For CdGeAs2 (I-42d), the biaxial strain in the (001) plane is sought that gives a volume per atom of 25.47 Å³, with a tolerance of 0.02 Å³. All runs use r2SCAN in VASP 6.6.1. The available settings are limited to -0.75, 0, +0.75 and +1.5 %, and each run uses one of these.

At 0 % the first result is 25.30 Å³. The current result is too low. It is known that stretching a crystal usually gives it more volume, so the search moves to +0.75 %, where the value is 25.46 Å³. The value is within the tolerance, which ends the search after two runs.